### Finding the right biaxial strain in the (10-10) plane for a chosen maximum zone-centre phonon frequency without LO shift in Li2ICl (R-3m)

At which biaxial strain in the (10-10) plane does the maximum zone-centre phonon frequency without LO shift of Li2ICl (R-3m) reach 361.10 cm⁻¹, within 0.70 cm⁻¹? Calculations with LDA in Quantum ESPRESSO can answer this. Runs were possible at a fixed set of settings only. These were -3.6, -2.4, -1.2 and 0 %.

A first calculation at 0 % gives 356.34 cm⁻¹. The search began at an extreme setting. The result came out too low. Only settings on one side can raise it, so -1.2 % is next. The new value is 361.05 cm⁻¹. That meets the target of 361.10 cm⁻¹, so the search is over.